At which strain along [100] under uniaxial stress does Si2N2O (Cmc2_1) have a transverse strain of -0.48 %? We accept a deviation of 0.05 %. The calculations use PET-MAD-S 1.6+D3(BJ) in UPET. The available settings are -2.4, -1.2, +1.2 and +2.4 %. No other values can be used.

The first run is at -2.4 %. It gives 0.40 %. The value so far is too high. Since a crystal that is stretched in one direction usually shrinks across it, we move to -1.2 %. It gives 0.21 %. A straight line through the last two points crosses the target near +3.2 %. The closest setting we can run is +2.4 %. It gives -0.50 %. With -0.50 % at +2.4 %, the target is met. In total we made three runs.